### Searching films that contain hydrogen for a target electron affinity

This memo tracks a search through 10 films that contain hydrogen for an electron affinity of 1.3 eV, within 0.1 eV. Each candidate is run separately with PBEsol in SIESTA. The band gap for each candidate is already known from earlier calculations:

| candidate | crystal structure | film | band gap (eV) |
|---|---|---|---|
| Sr2MgH5Cl(10-10) | – | 9 Å, Cl at the surface | 2.050 |
| BaSrH4(101) | P4/mmm | 10.6 Å | 1.361 |
| Sr2MgH5I(10-10) | – | 9 Å, I at the surface | 1.763 |
| Sr2MgH6(10-10) | – | 9 Å, H at the surface | 2.026 |
| Sr2MgH5Br(10-10) | – | 9 Å, Br at the surface | 1.950 |
| BaTlSiH(11-20) | P3m1 | 11.3 Å | 0.421 |
| Na2HCl(11-20) | R-3m | 5.6 Å | 3.074 |
| Na2PtH6(110) | Fm-3m | 10.2 Å | 3.531 |
| BaHCl(100) | P4/nmm | 4.3 Å | 4.163 |
| Cs2PtH6(110) | Fm-3m | 12.5 Å | 3.860 |

Earlier results for films that contain hydrogen show that a larger band gap mostly goes with a smaller electron affinity. We use that to guide the choice.

1. Our first run is on BaTlSiH(11-20), which gives 3.2 eV.
2. The result is above target, so a larger band gap is called for. Na2HCl(11-20) has 3.074 eV and comes out at 1.2 eV.

This one is within tolerance: Na2HCl(11-20) comes out at 1.2 eV against a target of 1.3 eV, found in two runs.